## Sr2TiNbO6 (I4/m): which biaxial strain in the (001) plane gave the volume per atom we were after

We used SevenNet 0.13.0 with SevenNet-0 to work out which biaxial strain in the (001) plane gave Sr2TiNbO6 (I4/m) a volume per atom of 13.053 Å³, allowing 0.030 Å³ either way. Only the settings 0, +1, +2 and +3 % are admissible for the calculations.

To begin with we ran at 0 %, and the result was 12.905 Å³. Since stretching a crystal usually gives it more volume, and our value was too low, we went to +2 % next. It came out at 13.238 Å³.

Joining the last two results with a straight line pointed to about +0.9 % for the target. The run at +1 %, the nearest available setting, gave 13.067 Å³. That landed within the tolerance, which ended the search.